### Searching among crystals of space group P3m1 for a given elastic constant C11

Which of 11 crystals of space group P3m1 reaches an elastic constant C11 of 115 GPa, within 10 GPa, is settled by calculation. With MACE-MPA-0 in MACE, the candidates are treated one at a time.

Previous calculations provide the mean nearest-neighbour distance for all candidates. They are shown in the table that follows.

\begin{tabular}{lr}
\hline
candidate & mean nearest-neighbour distance (Å) \\
\hline
VMnAsP & 2.361 \\
TiTa3Nb4C4 & 2.183 \\
TaNbVC3 & 2.178 \\
ZnPbS2 & 2.484 \\
Sr3GeSe & 3.142 \\
In8Sb3As3P2 & 2.687 \\
Cu3Au3Sn5Sb & 2.713 \\
CdGeN2 & 1.948 \\
In6AsP5 & 2.592 \\
TiNb2GeC4 & 2.015 \\
AlIn2Sb2P & 2.613 \\
\hline
\end{tabular}

The choice is guided by what earlier results show for crystals of space group P3m1: a larger mean nearest-neighbour distance usually comes with a lower elastic constant C11.

Starting with CdGeN2, we find an elastic constant C11 of 149 GPa. This is too high, so the next candidate should have a larger mean nearest-neighbour distance: TiNb2GeC4, with a mean nearest-neighbour distance of 2.015 Å. It gives 241 GPa. Contrary to the rule of thumb, TiNb2GeC4 lies further from the target. Evidently the mean nearest-neighbour distance is not the whole story, and we continue. Since the value is too high, the next candidate is VMnAsP, with a larger mean nearest-neighbour distance of 2.361 Å. Its result is 177 GPa. A linear estimate from the last two results places the target near a mean nearest-neighbour distance of 2.696 Å. The closest candidate left is In8Sb3As3P2, with 2.687 Å. It yields 74 GPa. By a linear estimate the target should lie at a mean nearest-neighbour distance of about 2.557 Å. No remaining candidate is closer than In6AsP5, at 2.592 Å, and its result is 109 GPa. This crystal is therefore the one we were looking for.